The task is set for YAg2 (I4/mmm). At which shear strain between [110] and [001] does its mean nearest-neighbour distance come to 3.009 Å, within 0.002 Å? Calculations with PBE in GPAW are used to answer this. No settings other than 0, +0.75, +1.5 and +2.25 % can be used for the runs.

The starting point is 0 %. There, 3.042 Å is found. Too high a value was returned by the first run. That run had been made at an extreme setting. For this reason the remaining candidates all lie on one side, and +1.5 % is taken next. The result is 3.020 Å. By a linear estimate, about +2.25 % is needed. This is rounded to +2.25 %. There, 3.009 Å is obtained. With this, the tolerance is met after three runs. No further runs are made.